For Ta2O5 (Cmmm), the volume per atom should come to 13.98 Å³, within 0.02 Å³. Calculations with PBE in ABINIT determine the pressure needed. Calculations are available only at the following settings: 0, 2.5, 5 and 7.5 GPa.

We start at 5 GPa and obtain 13.83 Å³. The value so far is too low. Since pressure lowers the volume per atom, the next run moves to 0 GPa, which gives 14.13 Å³. A straight line through the last two runs reaches the target at about 2.5 GPa. The nearest available setting is 2.5 GPa, which gives 13.98 Å³. This lies within the tolerance of the target, so the search ends after three runs.

Each run mentioned so far appears in the table below, listed in the order of calculation.

```
pressure (GPa)  volume per atom (Å³)
5                              13.83
0                              14.13
2.5                            13.98
```